**Worked example: which share of S replaced by Te yields the wanted lattice parameter b for Cd3SeS2 (Cm)**

The task is to find the share of S replaced by Te that brings the lattice parameter b of Cd3SeS2 (Cm) to 4.4490 Å, within 0.0200 Å. Each run is a calculation with PBE+D3(BJ) in CP2K. The allowed settings are 0, 25, 50, 75 and 100 %, and no others.

Step 1: run at 0 %. The value is 4.2266 Å. A first result below the target at the outermost setting leaves only one direction open. The search therefore turns to 25 % and finds 4.3086 Å. We draw a straight line through the last two results. It meets the target near 68 %. We run at 75 %, the closest setting, and get 4.4595 Å. The tolerance is met. The search took three runs.